**Candidates for a given band gap among crystals that contain selenium**

Among 8 crystals that contain selenium, a crystal with a band gap of 1.9 eV, within 0.1 eV, is sought. Candidates are calculated one after the other with vdW-DF-cx in SIESTA. The formation energy of each candidate, as known from earlier calculations, is listed in the following table.

\begin{tabular}{lr}
\hline
candidate & formation energy (eV/atom) \\
\hline
GaIn3Se3S (P3m1) & -0.5549 \\
Cd6TeSe2S3 (P31m) & -0.5714 \\
Bi2Se (P-3m1) & -0.1914 \\
SnTeSe (P6\_3mc) & -0.1245 \\
TiTa2Mo2Se10 (P3m1) & -0.7212 \\
Cs2Y2Hg2SeS5 (Amm2) & -1.5875 \\
Ba3SeO2 (I4/mmm) & -2.4430 \\
Pt3Te2Se4 (P3m1) & -0.2861 \\
\hline
\end{tabular}

The selection is guided by a trend seen in earlier results for crystals that contain selenium: where the formation energy is higher, the band gap is mostly smaller.

A first calculation was made for SnTeSe, giving 0.0 eV.

To bring the result up, a candidate with a lower formation energy is needed. The next calculation is for Cs2Y2Hg2SeS5, with a formation energy of -1.5875 eV/atom, and gives 2.0 eV.

This is the crystal that was looked for, and no further candidates are examined. In total, two runs were required.